Target: an elastic constant C11 of 83 GPa, with a tolerance of 6 GPa, from a pool of 8 crystals with the half-Heusler structure. We calculate candidates one by one with PET-OMAD-S in UPET 0.3.1. We already have the formation energy for all candidates from earlier calculations. Here they are.

| candidate | formation energy (eV/atom) |
|---|---|
| YAuPb | −0.7293 |
| MgCuSn | −0.1988 |
| LiInGe | −0.2610 |
| ZrPtGe | −1.0360 |
| MgAgBi | −0.1525 |
| MgAgAs | −0.2246 |
| VRuSi | −0.2643 |
| InAuBi | −0.1013 |

Among crystals with the half-Heusler structure, a higher formation energy has mostly gone with a lower elastic constant C11 in earlier results. That guides which candidate we try. The first candidate is MgAgAs, and its elastic constant C11 comes out as 67 GPa. Too low. We move to a lower formation energy and take VRuSi, with −0.2643 eV/atom, which gives 242 GPa. That is too high, so the next pick has a higher formation energy: LiInGe, at −0.2610 eV/atom. It gives 80 GPa. The search stops with this crystal, since it is the one we were looking for.